The band gap of KYMgN2 (P-4m2) is to reach 2.132 eV, within 0.020 eV, by choice of the pressure. Runs use HSE06@PBE in GPAW. All calculations used structures relaxed earlier with PBEsol. No settings other than 0, 1, 2, 3 and 4 GPa are available for runs.

The first run, at 0 GPa, gives 2.031 eV.

The result of the first run, made at an end of the range, is too low. Only settings on one side are left, and 1 GPa comes next, giving 2.127 eV. This meets the target within the tolerance. The search ends after two runs.